To find a crystal with a density of 8.458 g/cm³, within 0.100 g/cm³, among 9 crystals that contain sulfur, we calculate the density of the candidates one by one, with rev-vdW-DF2 in Quantum ESPRESSO.

We already know the mean atomic mass of all candidates, as follows.

| candidate | mean atomic mass (u) |
|---|---|
| GeS (zinc blende) | 52.34 |
| GeSb2S4 (I-4m2) | 63.48 |
| GeSb2S4 (R3m) | 63.48 |
| WMoS4 (P-6m2) | 68.01 |
| AsS (C2/c) | 53.49 |
| Mo3Se5S (P3m1) | 79.42 |
| CdPbS2 (Cm) | 95.93 |
| Mo2TeS3 (P3m1) | 69.28 |
| WSeS (P3m1) | 98.29 |

Earlier results for crystals that contain sulfur show that those with a higher mean atomic mass mostly have a higher density, and this guides the choice.

Our first choice is CdPbS2. The result is 6.657 g/cm³. Too low. The next candidate, WSeS, has a higher mean atomic mass of 98.29 u and gives 8.478 g/cm³. This crystal satisfies the requirement, and we can stop after two runs.